The aim was to identify, among 11 crystals of two elements, a crystal whose minimum direct gap equals 1.16 eV to within 0.20 eV. Calculations at the r2SCAN level were run with the unnamed code for one candidate at a time. Prior to these calculations, the structures were relaxed with PBEsol.

The table below gives the previously known mean atomic mass of each candidate.

| candidate | structure | mean atomic mass (u) |
|---|---|---|
| Si2Ge | Imma | 43 |
| SiGe | R3m | 50 |
| TiO2 | rutile | 27 |
| Si3Sn2 | Cm | 64 |
| TiO2 | I4/m | 27 |
| Al6S7 | P2_1/m | 30 |
| Sc2O3 | Ia-3 | 28 |
| CdTe | P3_121 | 120 |
| GeO2 | rutile | 35 |
| Si3N4 | I-43d | 20 |
| CdTe | zinc blende | 120 |

Since, for crystals of two elements, a higher mean atomic mass has mostly been accompanied by a smaller minimum direct gap in earlier results, candidates are chosen with this in view.

1. The first candidate was TiO2 (rutile), for which a minimum direct gap of 2.23 eV was obtained.
2. Since the last result was too high, a candidate with a higher mean atomic mass was taken. For SiGe (50 u), 1.01 eV was obtained.

This crystal meets the tolerance and is recorded as the result of the search, which required two runs.